Among 16 crystals of three elements, the one with a band gap of 3.84 eV, within 0.20 eV, is sought. The band gap is calculated for one candidate at a time, with LDA in VASP 6.6.1. Before these calculations, the structures had been relaxed with PBEsol.

The table below gives the known mean atomic mass of every candidate.

```
candidate,structure,mean atomic mass (u)
AlCoCu,I4mm,49.82
Zn5Se2S3,R3m,58.10
AlInO3,Cm,37.96
RuAsP,Pmn2_1,68.99
TaNbCo6,P4/mmm,78.43
Na3AsS4,I-43m,34.02
MgZn3O4,Cm,35.56
LaTeF,P4/nmm,95.17
TlBiO3,Pbcm,92.27
WMoSi4,P2,65.36
LiNbO3,R-3,29.57
In2NiCu,C2/m,87.97
TaAlO4,C2/c,45.32
TaNbN2,Imm2,75.47
CaCo2Pb9,P6/mmm,168.56
LuTaO4,Pmn2_1,69.99
```

For crystals of three elements, earlier results indicate that a higher mean atomic mass mostly goes with a smaller band gap. The candidates are chosen with this in mind.

The first candidate is CaCo2Pb9. Its band gap comes out as 0.00 eV. This is too low. So a crystal with a lower mean atomic mass is taken next: TaNbCo6, with 78.43 u. It gives 0.00 eV. The result is too low. A lower mean atomic mass is therefore sought. LiNbO3 is chosen (29.57 u), and it gives 3.91 eV. The target of 3.84 eV is met by this crystal. The search stops here.